This search concerns HfNbC2 (P4/mmm): which biaxial strain in the (001) plane brings its Fermi velocity to 7.05 ×10⁵ m/s, within 0.01 ×10⁵ m/s? Each run is a calculation with PBE in ABINIT. The crystal structures had been relaxed beforehand with a different method, PBEsol. Calculations are possible at 0, +1.5, +3 and +4.5 % and at no other settings.

The first run, at 0 %, gives 7.12 ×10⁵ m/s. Since the first run was made at an extreme setting and returned a value that was too high, the search can continue in one direction only. The next run used +3 % and gave 7.08 ×10⁵ m/s. A linear estimate through the two latest runs gives about +5.3 %. The run at the nearest setting, +4.5 %, yields 7.03 ×10⁵ m/s. Since +3 % and +4.5 % are neighbours among the available settings and bracket the target of 7.05 ×10⁵ m/s without either meeting the tolerance, no suitable setting exists. The better of the pair is +4.5 %, which gives 7.03 ×10⁵ m/s. A linear fit between the two results puts the crossing at about +3.9 %.

A summary of the runs, in the sequence in which they were made, is given below.

```
strain (%),mean Fermi velocity (×10⁵ m/s)
0,7.12
3,7.08
4.5,7.03
```